Screening crystals that contain tin for a given transverse speed of sound

Among 9 crystals that contain tin, a crystal with a transverse speed of sound of 2.2 km/s is sought, with a tolerance of 0.1 km/s. Each candidate is calculated in turn, using vdW-DF-cx in SIESTA 5.4.2.

The table below gives the known mean atomic mass for every candidate.

| candidate | structure | mean atomic mass (u) |
|---|---|---|
| SnTe | rock salt | 123 |
| Li2SnPb | P4/mmm | 85 |
| CsSnI3 | cubic perovskite | 126 |
| GeSnPb2 | P-4m2 | 151 |
| SnC | zinc blende | 65 |
| HfSnC2 | P-4m2 | 80 |
| ZnAg2SnS4 | I-42m | 66 |
| Cu2ZnSnS4 | I-42m | 55 |
| LiMgPdSn | F-43m | 64 |

For crystals that contain tin, earlier results link mean atomic mass and transverse speed of sound. Those with a higher mean atomic mass mostly have a lower transverse speed of sound. This relation guides the choice.

The first candidate is Li2SnPb. Its transverse speed of sound comes out as 1.5 km/s.

A result that is too low calls for a lower mean atomic mass. The candidate Cu2ZnSnS4 has 55 u. It yields 2.5 km/s.

A straight line through the last two points indicates a mean atomic mass of about 64 u, and LiMgPdSn, whose mean atomic mass of 64 u is the nearest among the rest, returns 2.5 km/s.

Since the result is too high, HfSnC2 is chosen next for its higher mean atomic mass of 80 u. It yields 2.4 km/s.

The search closes here without a result. The rule that guided it, applied to the values obtained, calls for a mean atomic mass from 80 u to 85 u. No untried candidate lies in that range. Of the crystals computed, HfSnC2 came closest, with 2.4 km/s.